Adjustment of biaxial strain in the (001) plane to meet a mean nearest-neighbour distance specification for SrTi2PbO6 (P4/mmm)

The task is to locate the biaxial strain in the (001) plane at which SrTi2PbO6 (P4/mmm) reaches a mean nearest-neighbour distance of 2.126 Å, with a tolerance of 0.001 Å. Calculations were done with PBE in GPAW. Runs are available only at -1, -0.5, 0, +0.5 and +1 %.

First, at 0 %: 2.136 Å.
At this stage the value is too high. Given that stretching a crystal usually moves its atoms apart, −1 % is the setting to try. It returns 2.127 Å.
This lies within tolerance of the target of 2.126 Å, and the search ends after two runs.